**Finding the strain along [111] under uniaxial stress at which Co (fcc) has the desired mean nearest-neighbour distance**

For Co (fcc), the strain along [111] under uniaxial stress is sought at which the mean nearest-neighbour distance equals 2.447 Å to within 0.001 Å. The calculations use WC in Quantum ESPRESSO. Calculations are possible at 0, +0.5, +1 and +1.5 % and at no other settings.

The first run, at 0 %, gives 2.455 Å. The first value, obtained at the extreme setting, exceeds the target. Only one side is left open, and the next run, with +1 %, gives 2.450 Å. By a linear estimate from the last two runs, the target lies near +1.60 %. The closest available setting, +1.5 %, gives 2.447 Å. This value meets the tolerance, and no further runs are needed.